Calculations with PBEsol, run in VASP, were set up to find the share of Zr replaced by Hf at which the volume per atom of ZrZnO3 (R3c) reached 11.44 Å³, give or take 0.01 Å³. Only a fixed set of settings was available for the simulations: 0, 25, 50, 75 and 100 %.

A first calculation at 25 % yielded 11.56 Å³. The value was above the target, but one run gave no direction, so the next was made at 0 %, giving 11.61 Å³. According to a linear estimate from the last two points, the target lay at about 85 %. The run at 75 %, the nearest setting, gave 11.47 Å³. A straight line through the last two runs reached the target at about 91 %. The nearest available setting was 100 %, which gave 11.42 Å³. No setting hit the mark. The neighbours 75 % and 100 % bracketed 11.44 Å³, yet both missed by more than the tolerance allowed. Of the two, 100 % came closest, with 11.42 Å³, and a straight line through both results crossed the target near 90 %.